The question is at which strain along [11-20] under uniaxial stress the mean nearest-neighbour distance of Mg2AsI (R3m) reaches 2.6015 Å, within 0.0002 Å. Calculations with MACE-MPA-0 in MACE answer it. The only settings that can be computed are -3, -1.5, 0, +1.5 and +3 %.

At 0 %, the first run gives 2.6003 Å.

The last value was too low. It is known that stretching a crystal usually moves its atoms apart. We therefore try +3 %. With this setting the result is 2.6014 Å. The result lies within the tolerance. The search took two runs in total.